Among 13 crystals that contain titanium, we look for one with a Young's modulus of 213.2 GPa within 10.0 GPa. The Young's modulus is calculated for one candidate at a time with PET-MAD-S 1.6 in UPET. The table below gives the volume per atom of each candidate. All values come from earlier calculations.

```json
[
  {"candidate": "TiMoN2 (Pnnm)", "volume per atom (Å³)": 9.939},
  {"candidate": "TiAg4Se4 (I-42m)", "volume per atom (Å³)": 25.044},
  {"candidate": "ZrTiN2 (P4/mmm)", "volume per atom (Å³)": 10.997},
  {"candidate": "TiTa2CN2 (Amm2)", "volume per atom (Å³)": 11.401},
  {"candidate": "HfTiWMoSi4 (Pmm2)", "volume per atom (Å³)": 15.432},
  {"candidate": "TiAlWC (P-3m1)", "volume per atom (Å³)": 13.582},
  {"candidate": "TiNb2Si2 (P4/mbm)", "volume per atom (Å³)": 15.600},
  {"candidate": "Ti3Mo3Si4 (Amm2)", "volume per atom (Å³)": 14.586},
  {"candidate": "Ti3Nb2Al3 (P6_3/mcm)", "volume per atom (Å³)": 17.432},
  {"candidate": "TiO2 (I4_1/amd)", "volume per atom (Å³)": 11.337},
  {"candidate": "Ti2ZnCdSe2C2 (Pmm2)", "volume per atom (Å³)": 18.491},
  {"candidate": "Ti2WGe6 (C222)", "volume per atom (Å³)": 15.401},
  {"candidate": "TiPtSi (Pnma)", "volume per atom (Å³)": 14.800}
]
```

For crystals that contain titanium, earlier results link the volume per atom to the Young's modulus. Those with a larger volume per atom mostly have a lower Young's modulus. The search makes use of this trend.

1. Candidate 1 is Ti3Nb2Al3. Its Young's modulus is 144.2 GPa.
2. The value lies below the target. The next choice is TiPtSi, with a smaller volume per atom of 14.800 Å³. It gives 217.3 GPa.

This crystal meets the target within the tolerance. The search is complete.